## Adjusting pressure to reach a target band gap in S (C2/m)

Target for this search: a band gap of 0.16 eV for S (C2/m), within 0.04 eV, set by choosing the pressure. The runs are done with r2SCAN+D3(BJ) in GPAW 26.7.0. Runs are possible only at the following settings: 0, 2, 4 and 8 GPa.

The search begins at 0 GPa, which gives 0.89 eV.

Starting from an end setting gave a result that is too high. The search therefore proceeds in the one direction left open, to 4 GPa, where the result is 0.15 eV. Being within the tolerance, this result concludes the search.